**Selecting among films with (11-20) faces by electron affinity**

We look for a crystal with an electron affinity of 3.83 eV, within 0.09 eV, among 9 films with (11-20) faces. Candidates are calculated one at a time with HSE06@PBE, using GPAW. The calculations were performed on crystal structures previously relaxed with PBE.

For each candidate, the band gap has been calculated before. These values are collected in the table below.

\begin{tabular}{lrrr}
\hline
candidate & crystal structure & film & band gap (eV) \\
\hline
Al2CO(11-20) & P-6m2 & 10.4 Å & 3.318 \\
LaLuO3(11-20) & – & 8 Å, La at the surface & 4.341 \\
HfAl2CdO6(11-20) & P-3m1 & 6.8 Å & 3.742 \\
CsRbI2(11-20) & R-3m & 10.8 Å & 4.325 \\
LuYO3(11-20) & P3m1 & 7.2 Å & 4.309 \\
MgO(11-20) & P6\_3/mmc & 3.5 Å & 4.545 \\
Cd2HgSeS2(11-20) & P3m1 & 8.5 Å & 1.963 \\
Y2O3(11-20) & P-3m1 & 3.7 Å & 4.244 \\
MgCdSeS(11-20) & R3m & 8.4 Å & 3.030 \\
\hline
\end{tabular}

In earlier results for films with (11-20) faces, the band gap and the electron affinity mostly move in opposite directions, so that a larger band gap tends to mean a smaller electron affinity. The candidates are picked with this in mind.

The search begins with MgO(11-20). Its electron affinity is 2.26 eV. That is too low. A candidate with a smaller band gap is needed, so Al2CO(11-20) (3.318 eV) comes next and gives 2.56 eV. The result is below the target. We therefore move to a crystal with a smaller band gap, namely Cd2HgSeS2(11-20) (1.963 eV), which gives 4.42 eV. That is too high. A candidate with a larger band gap is needed, so MgCdSeS(11-20) (3.030 eV) comes next and gives 3.78 eV. The result lies within the tolerance, which makes this the crystal the search set out to find.